I look for a maximum gap near the Fermi level of 3.04 eV, within 0.10 eV, among 11 point defects in crystals that contain zinc. The calculations are done with HSE06 in VASP, one crystal at a time.

I start from the distance to the site's neighbours of the candidates, which is known from earlier calculations:

```
candidate,crystal structure,defect,mean distance to neighbours (Å)
KZn2BBr2O3,R32,"Cd-doped, cell of 63 atoms",2.18
ZnO,zinc blende,12.5% H,2.05
ZnSiP2,I-42d,25% Sn,2.47
Zn2PN3,Cmc2_1,25% Sb,1.96
ZnHgSeS,Cm,"12.5% Au, −3% biaxial strain in the (10-10) plane",2.54
ZnSnP2,I-42d,25% Br,2.89
ZnCdSn2As4,I-4,"Al-doped, cell of 40 atoms",2.49
ZnSnSb2,I-42d,"Ge-doped, cell of 40 atoms",2.67
ZnTe,zinc blende,12.5% Ga,2.77
MgZnO2,I-42d,"25% Li, +0.75% biaxial strain in the (001) plane",2.01
ZnSe,zinc blende,"Hg-doped, cell of 54 atoms",2.63
```

I rely on a pattern seen earlier for point defects in crystals that contain zinc: those with a larger distance to the site's neighbours mostly show a smaller maximum gap near the Fermi level.

My first choice is Zn2PN3 with 25% Sb, with a result of 3.23 eV. The result is too high. The next candidate should have a larger distance to the site's neighbours, so I take MgZnO2 with 25% Li, with 2.01 Å, and obtain 3.38 eV. This goes against the rule of thumb: MgZnO2 with 25% Li takes me further from the target. So the distance to the site's neighbours is not the whole story, and I keep going. Since the value lies above the target, I choose a crystal with a larger distance to the site's neighbours. This is ZnO with 12.5% H (2.05 Å), which gives 2.98 eV. The result lies within the tolerance of the target, which makes this the crystal I wanted.